Using Quantum ESPRESSO 7.5 with PBE+D3(BJ), runs at several values of the pressure are made until the volume per atom of CaSe (rock salt) is within 0.100 Å³ of 23.045 Å³. Runs are available only at the following settings: 0, 2, 4 and 6 GPa.

The search starts at 0 GPa, which gives 25.268 Å³. At this point the value is too high. We know that pressure lowers the volume per atom. Following that, the next choice is 2 GPa, and the result is 24.392 Å³. Drawing a straight line through the last two results puts the target near 5.1 GPa. The closest setting on offer is 6 GPa, and it gives 23.004 Å³. That is within the tolerance, so the search ends here.